I looked for the biaxial strain in the (0001) plane at which the minimum direct gap of NaLi5P2 (P3m1) hits 2.62 eV (tolerance 0.01 eV), using G0W0@PBE in VASP. Geometries come from an earlier relaxation with PBEsol. Runs are only available at -2, -1, 0 and +2 %.

At 0 % the result is 2.53 eV.
That falls short, and the direction isn't clear from one run. At -1 % I get 2.45 eV.
The last two runs, joined by a straight line, put the target near +1.1 %. The closest available, +2 %, gives 2.61 eV.
That is within the tolerance, so the search stops here.